Using PBE in VASP, I searched for the pressure that gives Al3Cu3Ir2 (P-6m2) a density of 9.187 g/cm³, within 0.020 g/cm³. The available settings are 0, 2, 4 and 6 GPa, and I have no runs between them.

The run at 4 GPa comes first and gives 9.421 g/cm³.
Because pressure raises the density and the current value is too high, the next setting to try is 2 GPa. It gives 9.308 g/cm³.
A linear estimate gives about -0.1 GPa. The nearest setting to that is 0 GPa, where the result is 9.190 g/cm³.
It meets the target of 9.187 g/cm³ within the tolerance, so I made no further runs.